### On the biaxial strain in the (001) plane required for a given mean nearest-neighbour distance in SrF2 (fluorite)

At which biaxial strain in the (001) plane does the mean nearest-neighbour distance of SrF2 (fluorite) reach 2.523 Å, within 0.001 Å? This was determined by PET-OMat-S calculations in UPET. Results can be obtained at -2.4, -1.6, -0.8 and 0 %, but not at intermediate or further settings.

The value obtained at 0 %, the starting point, is 2.540 Å.

So far the value is too high. It is known that stretching a crystal usually moves its atoms apart. The search therefore continues with -1.6 %, and the result is 2.522 Å.

This agrees with the target of 2.523 Å within the tolerance, and the search ends after two runs.